Adjusting strain along [1-100] under uniaxial stress to reach a target density of states near the Fermi level for VBiS4 (P-6m2)

The aim is to find the strain along [1-100] under uniaxial stress at which the density of states near the Fermi level of VBiS4 (P-6m2) reaches 0.700 states/eV per atom, within 0.007 states/eV per atom. This is determined with PBE+D3(BJ) calculations in GPAW 26.7.0. Runs are available at -2.4, -1.2, 0, +1.2 and +2.4 % and at no intermediate or further settings.

A first run at -2.4 % results in 0.626 states/eV per atom. With the first run at the edge of the range giving too low a value, the search could only move in one direction. 0 % was therefore used next and gave 0.687 states/eV per atom. The change was in the right direction but too small. Going further, to +2.4 %, gives 0.753 states/eV per atom. With the target between the results at 0 % and +2.4 %, a run at +1.2 % is made next and gives 0.722 states/eV per atom. Since 0 % and +1.2 % are neighbours and their results bracket 0.700 states/eV per atom without either falling within the tolerance, no setting satisfies the search. The nearest result, 0.687 states/eV per atom, belongs to 0 %. By linear interpolation the target would be reached at about +0.4 %.